The aim is to find, among 11 crystals that contain iron, a crystal whose bulk modulus equals 105.48 GPa to within 5.00 GPa. Candidates are evaluated successively by PBEsol calculations with Quantum ESPRESSO. Earlier calculations provide the formation energy for every candidate, as summarised in the following table.

```
candidate     structure  formation energy (eV/atom)
BaFe2P2          I4/mmm                       -0.89
FeCo2Si         Heusler                       -0.38
CrFe          CsCl type                        0.19
NbFeSb     half-Heusler                       -0.39
FeRh          CsCl type                        0.00
FeNi             P4/mmm                       -0.06
TiFeCo2         Heusler                       -0.21
TaFe3        Cu3Au type                       -0.06
SrFeO2           P4/mmm                       -2.03
MgFeF4             Cmmm                       -2.68
FeSeS            Pmn2_1                       -0.57
```

Earlier results for crystals that contain iron show that those with a higher formation energy mostly also have a higher bulk modulus. This tendency guides the choice of candidates. The first candidate is FeCo2Si, with a calculated bulk modulus of 225.91 GPa. With the result too high, SrFeO2 is selected for its lower formation energy (-2.03 eV/atom). Its calculated value is 113.95 GPa. This result is too high, so a crystal with a lower formation energy is chosen next: MgFeF4, with a formation energy of -2.68 eV/atom. It gives 105.00 GPa. Its result meets the target of 105.48 GPa, so this is the crystal that was looked for.